The aim is to find, among 10 crystals of space group P-6m2, one whose density of states near the Fermi level equals 0.407 states/eV per atom within 0.040 states/eV per atom. Candidates are calculated one at a time with PBE, using SIESTA 5.4.2. All structures used here were relaxed beforehand with r2SCAN. The table below gives the known mean atomic mass for every candidate.

| candidate | mean atomic mass (u) |
|---|---|
| Ta4VN5 | 84.48 |
| TiTaRu2 | 107.74 |
| ZrTa4N5 | 88.51 |
| HfIn2CdO6 | 61.65 |
| Ta4NbN5 | 88.67 |
| In2CdSnO6 | 55.68 |
| Pt6RhIr | 183.20 |
| TiTaCu2 | 88.98 |
| In2CdGeO6 | 51.07 |
| Ta4WN5 | 97.77 |

For crystals of space group P-6m2, earlier results indicate that the density of states near the Fermi level is mostly higher where the mean atomic mass is higher. This trend guides the search.

The first candidate is Ta4VN5, with a calculated density of states near the Fermi level of 0.063 states/eV per atom. Being below the target, the result calls for a higher mean atomic mass. The next candidate, TiTaRu2 at 107.74 u, gives 0.942 states/eV per atom. A straight line through the last two results puts the target at a mean atomic mass of about 93.58 u. Of the remaining candidates, Ta4WN5 comes nearest (97.77 u), and it gives 0.236 states/eV per atom. No untried candidate has a mean atomic mass in the interval from 97.77 u to 107.74 u, which is where the results and the search rule locate the wanted crystal. The search therefore stops here. The nearest result was that of Ta4WN5, 0.236 states/eV per atom.